The task is to find the biaxial strain in the (001) plane at which HfSn3O8 (Cmmm) has a mean nearest-neighbour distance of 2.084 Å, to within 0.001 Å. The mean nearest-neighbour distance is calculated with PBE in CP2K 2026.2. Keep in mind that the crystal can be computed at -1.5, -1, -0.5 and 0 % only.

The first run, at -1 %, gives 2.077 Å. The value so far is too low. Since stretching a crystal usually moves its atoms apart, the next setting to try is 0 %, which gives 2.090 Å. From a straight line through the two latest points, the target should be near -0.46 %. At -0.5 %, the nearest possible setting, we get 2.084 Å. That result is close enough to 2.084 Å, and the search stops after three runs.